Finding the biaxial strain in the (001) plane that gives La4Y2O9 (C2/m) a chosen effective hole mass

What biaxial strain in the (001) plane gives La4Y2O9 (C2/m) an effective hole mass of 1.80 mₑ, within 0.02 mₑ? r2SCAN calculations in VASP 6.6.1 provide the answer. The choice is limited to -2.25, -1.5, -0.75 and 0 %, since runs are possible only there.

A first run at 0 % yields 1.99 mₑ.

At the first setting, which lies at one end of those available, the value is too high. It follows that the next candidate is −1.5 %. This run gives 1.75 mₑ.

With the target bracketed by −1.5 % and 0 %, the next run, at −0.75 %, gives 1.86 mₑ.

No setting meets the target of 1.80 mₑ. It lies between the results for −1.5 % and −0.75 %, and the closer of these is −1.5 % with 1.75 mₑ. Linear interpolation places the target near −1.16 %.